The question was which pressure brings the lattice parameter c of NbBiC2 (P6_3mc) to 13.31 Å, give or take 0.01 Å. I answered it with PET-OMAD-S+D3(BJ) runs in UPET. Keep in mind that the settings are limited to 0, 0.5, 1 and 2 GPa.

The first run, at 0.5 GPa, gave 13.39 Å.

The value so far is too high. We know that pressure usually shortens the lattice parameters. So I tried 2 GPa next. It gives 13.31 Å. This lies within the tolerance of the target. The search took two runs.